Among 11 crystals that contain indium, one with a band gap of 0.443 eV (tolerance 0.100 eV) is sought. Each candidate is calculated separately, revPBE in Quantum ESPRESSO. The crystal structures had been relaxed with PBEsol before these calculations. Known mean atomic mass of each candidate:

| candidate | structure | mean atomic mass (u) |
|---|---|---|
| InW3 | Fm-3m | 167 |
| InSn | CsCl type | 117 |
| In2O | Pn-3m | 82 |
| InSn | R-3m | 117 |
| ScAlInN3 | Imm2 | 38 |
| AlIn2As3 | Imm2 | 80 |
| GaInO3 | R-3 | 47 |
| In5SbAs2P2 | R3m | 91 |
| Sc3In2N5 | I4/mmm | 43 |
| YInSi2O7 | C2 | 34 |
| Al2GaInO6 | R3 | 33 |

For crystals that contain indium, earlier results link mean atomic mass and band gap: where the mean atomic mass is higher, the band gap is mostly smaller. This sets the order of the search. GaInO3 is calculated first and gives 1.895 eV. To bring the value down, In5SbAs2P2 is chosen for its higher mean atomic mass (91 u). Result: 0.000 eV. The result is too low. Moving to a lower mean atomic mass, AlIn2As3 at 80 u gives 0.446 eV. This crystal meets the target within the tolerance. The search stops here.